I looked for a crystal among 12 crystals of three elements with a band gap of 1.0 eV, within 0.1 eV, calculating the band gap for one candidate at a time with TASK in GPAW 26.7.0. The crystal structures had been relaxed with PBEsol before these calculations. The mean atomic mass of each candidate is already known and is listed in the following table.

| candidate | structure | mean atomic mass (u) |
|---|---|---|
| AlGa5As6 | P3m1 | 68.8 |
| Mg2SO | P4/mmm | 24.2 |
| HgZnTe2 | P3m1 | 130.3 |
| AlGa2N3 | Cc | 34.7 |
| SrMg2Bi2 | P-3m1 | 110.8 |
| KZnSb | P6_3/mmc | 75.4 |
| CaZn2As2 | P-3m1 | 64.1 |
| KZnP | P6_3/mmc | 45.2 |
| SiGe5N8 | I-4 | 35.9 |
| B3SbP2 | I-4m2 | 36.0 |
| Ge5SnN8 | I-4 | 42.4 |
| ZrGeO4 | I-4m2 | 38.0 |

Earlier results for crystals of three elements show that those with a higher mean atomic mass mostly have a smaller band gap. I used this to guide the choice of the next candidate. For the first candidate, KZnP, the calculation gives 2.1 eV. To bring the result down, I turned to AlGa5As6, which has a higher mean atomic mass of 68.8 u. Its result is 1.7 eV. From a linear estimate based on the last two results, the target corresponds to a mean atomic mass near 110.1 u. The closest remaining candidate is SrMg2Bi2, with 110.8 u. Its result is 2.1 eV. The result of SrMg2Bi2 departs from the expected trend and moves away from the target, so more than the mean atomic mass is involved. The search went on. Since the result exceeds the target, the next candidate has a higher mean atomic mass. I took HgZnTe2 (130.3 u) and obtained 1.0 eV. This meets the target: HgZnTe2 has 1.0 eV, and I stopped after four runs.